**Finding the biaxial strain in the (001) plane at which Co3Ni2Si10 (C2/m) reaches a target in-plane stress**

For Co3Ni2Si10 (C2/m), which biaxial strain in the (001) plane brings the in-plane stress to -7.0 GPa, within 0.6 GPa? We calculate it with PBE, using SIESTA. Only -2.4, -1.2, +1.2 and +2.4 % are possible settings for a run here.

Run one, at -1.2 %: -3.2 GPa. The value so far is too high. Since more stretching needs more tensile stress, the next setting to try is -2.4 %, and it gives -6.8 GPa. The result matches -7.0 GPa within the tolerance, which ends the search after two runs.